# Finding a target bulk modulus in crystals that contain zinc

The task is to find, among 14 crystals that contain zinc, a crystal with a bulk modulus of 153.35 GPa, give or take 4.00 GPa. We compute the candidates one by one with SevenNet-0 in SevenNet 0.13.0. Earlier calculations provide the following values of formation energy for the candidates.

| candidate | structure | formation energy (eV/atom) |
|---|---|---|
| ZnCuO2 | F-43m | -0.93 |
| ZnBe3SeO3 | Pm | -1.79 |
| Zn4CdO5 | I-4m2 | -1.37 |
| Y3ZnTlP4 | P-43m | -0.76 |
| Sc2ZnN2F2 | F-43m | -1.95 |
| ZnCuO2 | P-4m2 | -0.92 |
| NaLiZn3Te4 | P-43m | -0.58 |
| Zn2TeSe | P4/mmm | -0.29 |
| ZnCdGeO4 | Imma | -1.37 |
| MgZn6CdO8 | Pm | -1.55 |
| ScZnInO4 | R3m | -2.22 |
| ScZn2Al3O8 | R-3m | -2.70 |
| ZnCd2CuO4 | Pm | -0.95 |
| ZnCd2TeS2 | Imm2 | -0.58 |

Among crystals that contain zinc, formation energy and bulk modulus mostly move in opposite directions: a higher formation energy tends to mean a lower bulk modulus. This guides our choice. The first candidate is Y3ZnTlP4. Its bulk modulus comes out as 42.95 GPa. That falls short. A lower formation energy should help, so we take ScZn2Al3O8 with -2.70 eV/atom. It yields 172.49 GPa. From the last two results, a straight line gives about -2.41 eV/atom for the formation energy. We take ScZnInO4 (-2.22 eV/atom) and get 146.49 GPa. No crystal was found. The wanted formation energy should fall between -2.70 eV/atom and -2.22 eV/atom, going by the results and the rule behind the search. None of the remaining candidates falls there. ScZnInO4 came closest, with 146.49 GPa. The target was 153.35 GPa.